**Candidates among crystals that contain zinc for a required band gap**

Which of 12 crystals that contain zinc has a band gap of 1.3 eV, within 0.2 eV? The band gap is calculated with GLLB-SC in GPAW, one candidate at a time. The geometries used here had been relaxed with PBE. Each candidate is listed with its mean atomic mass, which is known beforehand.

| candidate | mean atomic mass (u) |
|---|---|
| ZnCd2SeS2 (P3m1) | 72 |
| ZnCd3Se4 (Cm) | 90 |
| Ba5Sr3Zn4S12 (Pm) | 66 |
| Zn2CdS3 (R3) | 57 |
| Zn3P2O8 (C2/c) | 30 |
| ZnAl2S4 (spinel) | 35 |
| MgZnSiSnN4 (I-4) | 37 |
| SrZn2As2 (P-3m1) | 74 |
| ZnS (wurtzite) | 49 |
| MgZnCd2Te4 (Cm) | 103 |
| MgZnF4 (I4_1/amd) | 28 |
| Zn2CdHgTe4 (Cm) | 119 |

In earlier results for crystals that contain zinc, the mean atomic mass and the band gap mostly change in opposite directions: a higher mean atomic mass is accompanied by a smaller band gap. The choice of candidates follows this trend.

The first candidate is ZnS, and its band gap comes out as 3.6 eV.

The value exceeds the target. Next, SrZn2As2 is chosen for its higher mean atomic mass (74 u), and 0.5 eV is obtained.

By a straight line through the last two points, the target lies near a mean atomic mass of 68 u. Ba5Sr3Zn4S12, with 66 u, comes closest and gives 4.0 eV.

A straight line through the last two results puts the target at a mean atomic mass of about 72 u. Of the remaining candidates, ZnCd2SeS2 comes nearest (72 u) and gives 1.5 eV.

This crystal is accordingly taken as the one that was looked for, and no further crystals are examined.